At what biaxial strain in the (111) plane is the mean nearest-neighbour distance of LaRu4P12 (Im-3) 2.3421 Å, to within 0.0020 Å? We find out with r2SCAN calculations in VASP. Runs are possible only at -2.4, -1.6, -0.8 and 0 %.

The first try uses 0 % and yields 2.3531 Å. The current result is too high. It is known that stretching a crystal usually moves its atoms apart. This points to -0.8 %, which gives 2.3423 Å. The value falls within the tolerance. No further run is needed.